### Films that contain zinc: picking a crystal by its ionisation energy

Among 11 films that contain zinc, you look for an ionisation energy of 5.49 eV, with a tolerance of 0.05 eV. The calculations run one by one in the unnamed plane-wave code with r2SCAN. Previous calculations supply the band gap of all candidates, listed below.

```
candidate,crystal structure,film,band gap (eV)
MnZn4Se5(11-20),R3m,8.2 Å,1.65
Zn6Cd2S7O(11-20),–,"8 Å, O at the surface",2.41
SrZnO2(010),Pnma,6.6 Å,2.10
ZnCd2Se2S(100),I-4m2,10.5 Å,1.83
Zn2GeSnAs4(100),I-4,8.6 Å,0.31
ZnSb(001),Pbca,12.1 Å,0.49
MgZn2Cd3O6(10-10),P31m,10.1 Å,1.31
MgZn2Te3(100),Imm2,10.9 Å,2.44
SrCaZn4P4(010),C2/m,6.0 Å,1.09
MgZnSe2(10-10),R-3m,5.5 Å,1.31
MgZnTe2(110),I-42d,15.5 Å,2.60
```

For films that contain zinc, previous calculations show that band gap and ionisation energy mostly rise together. A larger band gap thus points to a higher ionisation energy, and we choose accordingly.

For Zn2GeSnAs4(100), the first candidate, you obtain 5.10 eV. Too low, so you choose ZnSb(001), whose band gap is larger at 0.49 eV. The calculation gives 4.70 eV. With ZnSb(001), the value moves the wrong way. The band gap does not tell the whole story, so you keep searching. To raise the value, you take MnZn4Se5(11-20), with a larger band gap (1.65 eV), and obtain 5.49 eV. The value is close enough to 5.49 eV, so this crystal is the answer.